**Transverse strain of Si4Ge3C (Amm2) as a function of strain along [100] under uniaxial stress, and where it meets the target**

We want to know at which strain along [100] under uniaxial stress the transverse strain of Si4Ge3C (Amm2) comes to 0.33 %, give or take 0.07 %. The calculations were done with PET-OMAD-S in UPET. Keep in mind that we can run it at -3, -1.5, +1.5 and +3 %, and at no other setting.

The first run was at +3 %, with a result of -0.70 %. Up to now the value is too low. It is known that a crystal that is stretched in one direction usually shrinks across it. Following that, the search moves on to +1.5 %, where the result is -0.33 %. The linear estimate from the two latest runs is about -1.2 %. At -1.5 %, the nearest setting available, the result was 0.34 %. This result is close enough to 0.33 %, so no further runs are needed. The search took three runs in total.